Our question is which of 8 crystals that contain indium has a longitudinal speed of sound of 3.954 km/s, allowing a tolerance of 0.100 km/s. We calculate the longitudinal speed of sound with PET-MAD-S 1.6 in UPET, one candidate after another.

The table below lists the volume per atom of all candidates, taken from calculations done earlier.

| candidate | volume per atom (Å³) |
|---|---|
| Sc3InN4 (I4/mmm) | 11.662 |
| Al4In2PN5 (P3m1) | 13.424 |
| GaIn3Sb3P (Pmm2) | 30.910 |
| AlGaIn4Sb6 (P3m1) | 33.026 |
| In2CS (R-3m) | 16.809 |
| GaIn5BiP5 (Pmm2) | 26.498 |
| In4AsP3 (P3m1) | 26.369 |
| ScInN2 (C2/m) | 11.941 |

For crystals that contain indium, earlier results suggest that a larger volume per atom usually goes together with a lower longitudinal speed of sound. This gives us a useful hint about which candidate to try next.

We begin with ScInN2, whose longitudinal speed of sound comes out as 7.336 km/s.

The result is too high. Following our rule, we turn to GaIn5BiP5, which has a larger volume per atom of 26.498 Å³, and obtain 4.249 km/s.

This is too high, so we next try a crystal with a larger volume per atom: GaIn3Sb3P, whose volume per atom is 30.910 Å³. It gives 3.843 km/s.

At this point the search has come to an end without a match. Judging from the results so far and the rule that guided the search, the crystal we are looking for should have a volume per atom between 26.498 Å³ and 30.910 Å³. However, none of the candidates we have not yet tried falls in that range, so there is nothing left to test. The closest result we obtained was that of GaIn3Sb3P, at 3.843 km/s, after three runs in total.